## Finding the biaxial strain in the (001) plane that gives KTiCuN2 (P-4m2) a target minimum direct gap

The question is at which biaxial strain in the (001) plane the minimum direct gap of KTiCuN2 (P-4m2) reaches 1.23 eV, within 0.01 eV. I approached it with PBEsol calculations in VASP. Calculations can only be run at the following settings: -0.5, 0, +0.5 and +1 %.

At 0 %, the calculation gives 1.31 eV. Because the result is too high and the trend is not yet known, I ran a second calculation at +1 %. The result was 1.19 eV. A straight line through the last two runs reaches the target at about +0.67 %. The nearest available setting is +0.5 %, which gave 1.25 eV. Between +0.5 % and +1 %, two adjacent settings, the result passes the target of 1.23 eV, but neither lies within the tolerance. The search therefore concludes without a match. The nearest result is that of +0.5 %, at 1.25 eV, and a straight line between the two results suggests the target would be reached at approximately +0.67 %.

For reference, the table below lists all runs described above, in the order in which they were made.

```
strain (%)  minimum direct gap (eV)
0                              1.31
1                              1.19
0.5                            1.25
```